The question is at which pressure the volume per atom of TiNbGe4 (F222) comes to 14.898 Å³ to within 0.080 Å³. It is answered by calculations with SCAN in VASP. The available settings are limited to 0, 5, 10 and 20 GPa, and each run uses one of these.

Run 1, at 0 GPa, gives 15.877 Å³. At this stage the result is too high, and pressure lowers the volume per atom. Setting 5 GPa is therefore run next. It gives 15.356 Å³. Estimate (straight line through the last two runs): about 9.4 GPa. Next run at 10 GPa, nearest available. Result: 14.922 Å³. That lies within the tolerance, and no further runs are needed.